On the biaxial strain in the (0001) plane needed for a given density in La2ScAlO6 (R-3)

At which biaxial strain in the (0001) plane does the density of La2ScAlO6 (R-3) reach 5.938 g/cm³, within 0.010 g/cm³? Calculations with PBE in VASP 6.6.1 answer this. Runs could be performed at -0.8, 0, +0.8 and +1.6 % and at no other settings.

The search begins at 0 %, which gives 6.009 g/cm³. The value so far was too high. Since stretching a crystal usually lowers its density, the next run moved to +0.8 %, which gave 5.944 g/cm³. That result is within the tolerance, and no further runs were needed.